This search determines the biaxial strain in the (001) plane that brings the band gap of Ge2PNO (Cc) to 2.141 eV, within 0.010 eV. Calculations use PBEsol and are performed in GPAW with local orbitals. Runs are available only at the following settings: 0, +1.2, +2.4 and +3.6 %.

First run: setting 0 %, result 2.200 eV. The initial run, at the outermost available setting, gave a value that is too high. One side of the range is left. +1.2 % is tried next and yields 2.147 eV. The result agrees with the target of 2.141 eV within the tolerance. The search is complete after two runs.